The task is to identify, among 11 crystals that contain silicon, a crystal whose effective hole mass equals 0.884 mₑ within 0.050 mₑ. Calculations are performed with PBEsol in FLEUR MaX-R8.1 for one candidate at a time. The crystal structures were taken from an earlier relaxation with r2SCAN.

The starting point is the band gap of the candidates, taken from earlier calculations and given in the following table.

| candidate | structure | band gap (eV) |
|---|---|---|
| Si2SnPbO8 | Cmmm | 1.0 |
| Ca6Si2SO | C2/m | 0.6 |
| SiSn | zinc blende | 0.4 |
| SiGe | zinc blende | 0.5 |
| Ca2SiGeO6 | Fm-3m | 2.2 |
| TiSiC2 | P3m1 | 1.0 |
| Ti2SiGeO8 | Immm | 1.1 |
| ZrSiC2 | R3m | 1.0 |
| Tl2SiF6 | Fm-3m | 4.8 |
| NbRhSi | half-Heusler | 0.4 |
| SiC | zinc blende | 1.2 |

For crystals that contain silicon, earlier results indicate that a larger band gap mostly comes with a larger effective hole mass, so the next candidate is picked accordingly.

The search starts with SiGe, whose effective hole mass is calculated to be 0.146 mₑ.

Since the result lies below the target, we turn to a crystal with a larger band gap, namely SiC at 1.2 eV. It gives 0.492 mₑ.

By a straight line through the last two results, the target lies near a band gap of 2.0 eV. Ca2SiGeO6 comes closest among the rest (2.2 eV) and gives 0.879 mₑ.

Since the value falls inside the tolerance, the search ends here with this crystal as the one sought.